**Selecting one of the crystals that contain indium by its volume per atom**

PBEsol calculations in Quantum ESPRESSO 7.5 are run on 11 crystals that contain indium, one at a time, until one shows a volume per atom of 14.8 Å³ within 0.7 Å³.

The following table gives the mean atomic mass, already known, for each candidate.

```
candidate	mean atomic mass (u)
Al3Ga4InSb8 (R3m)	90.55
AlIn4BN6 (P3m1)	48.43
InNi2Au (F-43m)	107.29
AlInO3 (cubic perovskite)	37.96
In3SbAsP (P3m1)	95.35
InCuSO (R3m)	56.61
In2HgSe4 (Aem2)	106.59
GaIn2P3 (I-4m2)	65.38
Ga2InSb2P (Imm2)	88.13
GaInO3 (R3)	46.51
Sc2AlIn2N5 (C2/m)	41.66
```

The choice follows a trend from earlier results for crystals that contain indium: where the mean atomic mass is higher, the volume per atom is mostly larger as well. Ga2InSb2P is calculated first and gives 27.3 Å³. Since the value exceeds the target, we pick GaInO3, with a lower mean atomic mass of 46.51 u. Its result is 11.8 Å³. The last two results, joined by a straight line, point to a mean atomic mass of roughly 54.57 u. Among those left, InCuSO is closest at 56.61 u, and its result is 14.6 Å³. InCuSO meets the target with 14.6 Å³, after three runs.